**Tuning the band gap of HfSeS (single layer) by biaxial strain in its plane**

This search determines the biaxial strain in its plane that gives HfSeS (single layer) a band gap of 0.97 eV within 0.02 eV. Each run is a PW91 calculation in VASP 6.6.1. No runs can be made at settings other than 0, +0.8, +1.6 and +2.4 %.

At 0 %, the first calculation gives 0.84 eV. Starting from an extreme setting gave a value that is too low. That leaves settings on one side only, and the next run, with +1.6 %, gives 1.03 eV. The last two runs define a straight line that meets the target at about +1.09 %. Running at the nearest available setting, +0.8 %, gives 0.94 eV. None of the available settings reaches 0.97 eV within the tolerance. The target lies between the results of the adjacent settings +0.8 % and +1.6 %, and +0.8 % is the closer of the two at 0.94 eV. Linear interpolation gives an estimate of about +1.07 %.